Determination of the biaxial strain in the (001) plane at which Mg2SiSnN4 (I-4) attains a specified minimum direct gap

This entry determines, by calculations with PBE+D3 in CP2K, the biaxial strain in the (001) plane that brings the minimum direct gap of Mg2SiSnN4 (I-4) to 2.634 eV within 0.004 eV. All structures used here had first been relaxed with PBEsol. The settings open to calculation are restricted to -2, -1, 0, +1 and +2 %.

The search begins at 0 %, which gives 2.615 eV. Since the result is too low and its trend with the setting is not yet known, a further run follows at -1 %, with 2.623 eV. From the last two runs, a linear estimate puts the target at about -2.4 %. At -2 %, the nearest setting to this, the result is 2.632 eV. That result lies within the tolerance, and the search is complete.

The runs described above are listed below in the order in which they were carried out.

| strain (%) | minimum direct gap (eV) |
|---|---|
| 0 | 2.615 |
| -1 | 2.623 |
| -2 | 2.632 |